Task: find the share of P replaced by Sb at which the lattice parameter a of AlInAsP (P3m1) reached 4.1970 Å, within 0.0100 Å. Calculations were run with PBE in the unnamed code. We could run the calculations at 0, 33.3, 66.7 and 100 %, and at no other settings.

The series began at 0 %, with a result of 4.1076 Å.

The result of the first run, made at an end of the range of settings, was too low. That left only the settings on one side. 33.3 % was tried next and gave 4.1930 Å. The result lay within the tolerance, so the search stopped there.